At which share of N replaced by P does the volume per atom of BN (zinc blende) reach 9.87 Å³, to within 0.30 Å³? Calculations with PET-OMAD-S in UPET answer this. Runs are possible only at 0, 25, 50, 75 and 100 %.

The search begins at 50 %, which gives 8.65 Å³. The value is below the target. With only one run the direction is unclear, so 0 % is tried next, giving 5.85 Å³. On a linear estimate the target lies at about 72 %. The nearest setting that can be used is 75 %. It gives 10.04 Å³. That meets the target of 9.87 Å³ within the tolerance, so no further runs are needed.